Locating the biaxial strain in the (001) plane at which YTaO4 (P2/c) attains a prescribed volume per atom

Calculations with PBEsol in CP2K 2026.2 are used to determine the biaxial strain in the (001) plane at which YTaO4 (P2/c) attains a volume per atom of 11.92 Å³, to within 0.02 Å³. The search is confined to the settings -0.8, 0, +0.8 and +1.6 %, since these are the only ones at which a run can be made.

We begin at 0 %, where the calculation gives 12.05 Å³.

It is known that stretching a crystal usually gives it more volume. With the current value too high, this fixes the side on which the search must continue, and the run with −0.8 % returned 11.92 Å³.

That is close enough to 11.92 Å³, so no further run is needed.